The aim is the share of Zn replaced by Hg at which the Poisson's ratio of ZnTe (zinc blende) comes to 0.355, within 0.003. The runs use PBEsol in Quantum ESPRESSO. Only the settings 0, 25, 50, 75 and 100 % can be computed.

The search starts at 50 %, which gives 0.332. One run cannot show the direction for a value below the target. A run at 75 % is added and gives 0.345. Drawing a straight line through the last two points puts the target near 94 %. At 100 %, the nearest available setting, the value is 0.354. The value falls within the tolerance, and no further runs are needed.